### Tuning the strain normal to the plane of SnSeS (P3m1) through the biaxial strain in the (0001) plane

It is to be determined at which biaxial strain in the (0001) plane a strain normal to the plane of -0.7 % ± 0.1 % is obtained for SnSeS (P3m1). PBE+D3(BJ) calculations are run in GPAW for this. Only the settings -1.6, -0.8, +0.8 and +1.6 % can be used for the runs.

A starting run at +1.6 % yields -1.4 %. It is known that a crystal that is stretched in a plane usually gets thinner across it. With the current value too low, the search was therefore moved to -0.8 %, which gave 0.6 %.

From a straight line through the last two results, the target is expected near +0.76 %. The run is made at +0.8 % and gives -0.7 %. The target of -0.7 % is reached within the tolerance. No further settings were tried.